# Tuning the refractive index at 589 nm of Bi2TeSe2 (R-3m) through the strain along [0001] under uniaxial stress

Target: a refractive index at 589 nm of 6.04 for Bi2TeSe2 (R-3m), within 0.01. The strain along [0001] under uniaxial stress is varied in r2SCAN+D3(BJ) runs with VASP. Runs are possible only at 0, +1.2, +2.4 and +3.6 %.

The first run, at 0 %, gives 6.12. Because the first run already sits at the end of the available range and its result is too high, the search continues on the one remaining side with +2.4 %, which yields 5.96.

A straight line through the last two runs reaches the target at about +1.2 %. The nearest available setting, +1.2 %, gives 6.04. That is close enough to the target of 6.04, and the search stops after three runs.